### Finding the biaxial strain in the (0001) plane that gives SiC (P6_3mc) a wanted density

Using PBE in VASP, we look for the biaxial strain in the (0001) plane at which the density of SiC (P6_3mc) comes to 3.081 g/cm³, with a tolerance of 0.007 g/cm³. The calculations are possible at 0, +0.8, +1.6 and +2.4 % and at no other setting.

The search starts at 0 %, where the result is 3.172 g/cm³. The current value is too high, and stretching a crystal usually lowers its density. The next setting is therefore +1.6 %. It returns 3.082 g/cm³. The result falls within the tolerance, so no further run is needed.